## A crystal with the wanted Young's modulus among crystals that contain vanadium

Which of the 13 crystals that contain vanadium has a Young's modulus of 51.9 GPa, give or take 10.0 GPa? I checked one candidate at a time with MACE-MPA-0 calculations in MACE 0.3.16.

Here is the formation energy for each candidate, taken from earlier calculations:

| candidate | structure | formation energy (eV/atom) |
|---|---|---|
| VFeSi2 | P2_1 | -0.426 |
| ZrVSi4 | P2 | -0.434 |
| NbVSiC | P4/mmm | -0.049 |
| V7Cu | I4/mmm | 0.044 |
| Hf2VRu | P4/mmm | -0.331 |
| V3MoSi2 | Fmm2 | -0.409 |
| TaVMo | P3m1 | -0.054 |
| TiV | I4_1/amd | 0.106 |
| TaVC | P-3m1 | -0.530 |
| Ta3Nb4VC4 | P3m1 | -0.555 |
| TaV4C5 | I4/mmm | -0.462 |
| V2CoNiSi2 | P-4m2 | -0.408 |
| Hf4TaNb2VN8 | Fmm2 | -1.420 |

To choose, I relied on what earlier results show for crystals that contain vanadium: where the formation energy is higher, the Young's modulus is mostly lower.

1. First up was V3MoSi2, with a result of 214.8 GPa.
2. Too high, so I picked TiV, whose formation energy of 0.106 eV/atom is higher. Its result was 46.8 GPa.

That puts it within the tolerance, so I stopped the search with this crystal.